Candidates are 10 films that contain strontium. Want surface energy at 0.81 J/m², within 0.04 J/m². PET-OMAD-S in UPET, one at a time.

Known from earlier runs: the mean nearest-neighbour distance of each candidate. See the table.

\begin{tabular}{lrrr}
\hline
candidate & crystal structure & film & mean nearest-neighbour distance (Å) \\
\hline
SrCaZn4P4(010) & C2/m & 6.0 Å & 2.476 \\
BaSrZr2O6(100) & I-42m & 11.8 Å & 2.136 \\
Rb5Sr2Bi3(100) & I4/mmm & 11.7 Å & 3.553 \\
SrB6(311) & Pm-3m & 5.0 Å & 1.835 \\
SrCu2Sb2(100) & P4/nmm & 4.5 Å & 2.656 \\
Ba3SrBi2(100) & Immm & 5.3 Å & 3.425 \\
SrMg2N2(11-20) & P-3m1 & 3.6 Å & 2.106 \\
SrN2(001) & I4/mmm & 12.6 Å & 1.646 \\
SrGa2CdPd(110) & P4/nmm & 8.8 Å & 2.678 \\
SrCaF4(11-20) & R-3m & 7.9 Å & 2.313 \\
\hline
\end{tabular}

Among films that contain strontium, earlier results link a larger mean nearest-neighbour distance to a lower surface energy in most cases. The choice follows this. First candidate: Rb5Sr2Bi3(100). Surface energy: 0.26 J/m². This is below the target, so a crystal with a smaller mean nearest-neighbour distance is next: SrGa2CdPd(110), with 2.678 Å. It gives 0.83 J/m². So this crystal meets the target of 0.81 J/m². Search finished after two runs.